# Target mean nearest-neighbour distance for ZnAlPS (R3m) and the thickness of a film with (11-20) faces that yields it

Search for ZnAlPS (R3m): at what thickness of a film with (11-20) faces is the mean nearest-neighbour distance equal to 2.305 Å, within 0.001 Å? Each run is a PBEsol calculation in VASP 6.6.1. Runs are available only at 5.7, 9.6, 13.4 and 17.2 Å.

The search starts at 9.6 Å. The result is 2.295 Å. This is below the target. To find the direction, a second run is made at 5.7 Å. It gives 2.286 Å. That step went the wrong way. The next run is at 13.4 Å instead. It gives 2.301 Å. The last step went the right way, but not far enough. The next run is at 17.2 Å, further on. It gives 2.304 Å. That is close enough to 2.305 Å. Search done after four runs.